### Determination of the biaxial strain in the (001) plane at which Ni5PtSi3 (Amm2) attains a specified volume per atom

Calculations with PBEsol in VASP are used to establish the biaxial strain in the (001) plane that gives Ni5PtSi3 (Amm2) a volume per atom of 11.802 Å³, to within 0.020 Å³. No settings other than -2.4, -1.2, 0, +1.2 and +2.4 % are available for runs.

The search is begun at 0 %, where 11.573 Å³ is found. A value that is too low has been obtained up to this point. Given that stretching a crystal usually gives it more volume, the next run is made at +2.4 %. The result is 11.812 Å³. The target of 11.802 Å³ is thus reached within the tolerance, and the search ends here.